The in-plane stress of Ge2TeS (Pm) should come to −1.587 GPa, within 0.100 GPa. The question is which biaxial strain in the (001) plane achieves this, and PBE calculations in GPAW 26.7.0 settle it. The calculations could be run only at -1.6, -0.8, +0.8 and +1.6 %.

The search begins at +1.6 %, which gives 1.217 GPa. The value stands too high at this point. Because more stretching needs more tensile stress, the right move is clear. The search goes to +0.8 %. There it finds 0.642 GPa. A linear estimate from the last two runs puts the target near −2.30 %. We run at −1.6 %, the nearest setting. The result is −1.525 GPa. That is within the tolerance, so the search ends here.